At what biaxial strain in the (0001) plane would the minimum direct gap of WMoTeS3 (P3m1) reach 1.27 eV, within 0.02 eV? Calculations with r2SCAN in VASP were used to find out. The calculations started from structures that had already been relaxed with PBE+D3(BJ). Only a fixed set of settings was available for the simulations: -0.8, 0, +0.8 and +1.6 %.

The initial run was made at 0 % and gave 1.40 eV. The value was above the target, but one run gave no direction, so the next was made at +0.8 %, giving 1.32 eV. A linear estimate from the last two runs put the target near +1.30 %, so the run was made at +1.6 %, the closest setting available. It gave 1.24 eV. The search ended without a match. Between +0.8 % and +1.6 %, adjacent in the list of settings, the result passed through 1.27 eV, but neither run was close enough. The nearer result belonged to +1.6 %, at 1.24 eV. Drawing a straight line between the two suggested the target would be reached at roughly +1.30 %.

For reference, the runs appear below in the sequence in which they were performed.

```
strain (%)	minimum direct gap (eV)
0	1.40
0.8	1.32
1.6	1.24
```